**Search among crystals that contain arsenic for a target maximum zone-centre phonon frequency without LO shift**

The aim was to find which of 10 crystals that contain arsenic had a maximum zone-centre phonon frequency without LO shift of 676.19 cm⁻¹, within 10.00 cm⁻¹. The maximum zone-centre phonon frequency without LO shift was calculated for one candidate at a time with PET-MAD-S 1.6 in UPET 0.3.1.

For reference, the candidates' mean nearest-neighbour distances from earlier calculations were as follows.

```
candidate           mean nearest-neighbour distance (Å)
AlB4As5 (R3m)                                    2.1021
GaAlAs2 (P-4m2)                                  2.4566
AlInBiAs (P3m1)                                  2.5815
Al3B5As8 (Cm)                                    2.0684
Nb4AsP3 (C2)                                     2.5458
Al2Ga4SbAs5 (Pm)                                 2.4686
Al4AsP3 (P-43m)                                  2.3872
InAs (zinc blende)                               2.6426
Al2SbAs2P (Imm2)                                 2.4579
Mg3BiAs2P (P-6m2)                                2.5793
```

For crystals that contain arsenic, earlier results indicated that the maximum zone-centre phonon frequency without LO shift was mostly lower when the mean nearest-neighbour distance was larger. Candidates were picked on that basis.

Candidate 1, Al2Ga4SbAs5, gave a maximum zone-centre phonon frequency without LO shift of 368.73 cm⁻¹. Since the value fell short of the target, AlB4As5 was chosen for its smaller mean nearest-neighbour distance of 2.1021 Å. Its result was 672.64 cm⁻¹. The match was found here, after two runs.